Runs with GLLB-SC in GPAW are used to find the biaxial strain in the (100) plane that brings the band gap of CsTlP2S6 (Imm2) to 3.365 eV, within 0.007 eV. Before these calculations, all structures had been relaxed with PBEsol. Calculations are available only at -2.4, -1.2, 0, +1.2 and +2.4 %.

At 0 %, the first run gives 3.329 eV. Too low, but a single run gives no direction. A second run at +1.2 % gives 3.364 eV. The result is within the tolerance, and no further run is needed.